Calculations with PBEsol in GPAW are used, one candidate at a time, to find which of 14 crystals that contain aluminium has a formation energy of −0.33 eV/atom to within 0.04 eV/atom. From earlier calculations, the mean nearest-neighbour distance is available for every candidate. These values appear in the table that follows.

```
candidate     structure  mean nearest-neighbour distance (Å)
Hf3Ti3Al2C4       P-3m1                               2.2902
Zr3Al3C5       P6_3/mmc                               2.1374
ZrTaAlC           P-3m1                               2.3813
SrLiAlIn2P4       P-42m                               2.5112
Al6AsN5            P3m1                               1.9416
RbKAl2F8           Cmmm                               1.9857
SrAlSnH            P3m1                               2.1899
AlGaIn2As4          I-4                               2.5049
AlPS4               I-4                               2.0970
AlNi2Ag         Heusler                               2.5429
Al3Co             P-3m1                               2.5204
Al2GaBSb2As2         Cm                               2.3314
Al4SiPb             R3m                               2.6663
AlGaCu2Te4          I-4                               2.5694
```

Earlier results for crystals that contain aluminium show that those with a larger mean nearest-neighbour distance mostly have a higher formation energy. This guides the choice among the candidates.

With AlNi2Ag as the first candidate, the result is −0.20 eV/atom.

Since the value is too high, a crystal with a smaller mean nearest-neighbour distance is chosen next. This is AlGaIn2As4, with 2.5049 Å, and it gives −0.28 eV/atom.

With the value too high, ZrTaAlC follows, having a smaller mean nearest-neighbour distance of 2.3813 Å. It gives −0.63 eV/atom.

After three runs, the search ends without a match. Going by the results so far and the rule that guided the search, the wanted crystal should have a mean nearest-neighbour distance between 2.3813 Å and 2.5049 Å, yet none of the untried candidates falls in that range. The closest result was that of AlGaIn2As4, with −0.28 eV/atom.